Searching crystals of two elements for a target minimum direct gap

Out of 10 crystals of two elements, we want one whose minimum direct gap comes to 7.41 eV, with a tolerance of 0.20 eV. The minimum direct gap is computed with G0W0@PBE in ABINIT 10.8.3, one candidate after another. Structure relaxation was done beforehand, using r2SCAN. We already know the mean atomic mass of all candidates. Here it is:

```
candidate          mean atomic mass (u)
Li3Bi (Fm-3m)                      57.4
BN (zinc blende)                   12.4
RbI (CsCl type)                   106.2
SnO2 (P4_2/nmc)                    50.2
BAs (zinc blende)                  42.9
ZnS (zinc blende)                  48.7
BP (zinc blende)                   20.9
BSb (zinc blende)                  66.3
BeS (zinc blende)                  20.5
KCl (rock salt)                    37.3
```

Within crystals of two elements, earlier results link the two properties. Crystals with a higher mean atomic mass mostly have a smaller minimum direct gap, and we pick the next candidate with this in mind.

Our first candidate, BP, gives a minimum direct gap of 4.27 eV. To bring the result up, we choose BN, whose mean atomic mass of 12.4 u is lower. Its result is 11.00 eV. From a straight line through the last two results, the target should sit at a mean atomic mass of about 16.9 u. BeS, with 20.5 u, is the nearest remaining candidate and gives 7.27 eV. That matches the target within the tolerance, and the search ends with this crystal.